## Locating a desired band gap among crystals of four elements

To find a crystal with a band gap of 4.261 eV (tolerance 0.200 eV) among 9 crystals of four elements, we calculated candidates individually with B3LYP in VASP 6.6.1. Each structure had been relaxed with PBEsol before the present calculations. Known values of the mean atomic mass for all candidates are given in the following table.

```json
[
  {"candidate": "AlGaIn4As6", "structure": "Cm", "mean atomic mass (u)": 84},
  {"candidate": "Na2SiI5Br", "structure": "I4mm", "mean atomic mass (u)": 88},
  {"candidate": "LuScSi2O7", "structure": "C2", "mean atomic mass (u)": 35},
  {"candidate": "Zr2SiGeO8", "structure": "I-4", "mean atomic mass (u)": 34},
  {"candidate": "Al6Sb2As3P", "structure": "Cm", "mean atomic mass (u)": 55},
  {"candidate": "BiSbTe2S", "structure": "Pm", "mean atomic mass (u)": 124},
  {"candidate": "MgZnGe2O4", "structure": "Pm", "mean atomic mass (u)": 37},
  {"candidate": "Ba2TiSnO6", "structure": "Amm2", "mean atomic mass (u)": 54},
  {"candidate": "ZrHf2SiO8", "structure": "I-4m2", "mean atomic mass (u)": 50}
]
```

The choice of the next candidate was based on earlier results for crystals of four elements, in which a higher mean atomic mass mostly accompanies a smaller band gap. For Na2SiI5Br, the first candidate, the calculated band gap is 1.381 eV. Next, ZrHf2SiO8 was chosen for its lower mean atomic mass of 50 u, since the previous value was too low. It yields 6.197 eV. From the last two results, a straight line meets the target at a mean atomic mass of roughly 65 u. Among those left, Al6Sb2As3P is nearest with 55 u, and its result is 2.363 eV. The result falls short of the target. Moving to a lower mean atomic mass, we calculated Ba2TiSnO6 (54 u) and obtained 4.173 eV. No other candidates were needed, because this crystal meets the target of 4.261 eV within the tolerance.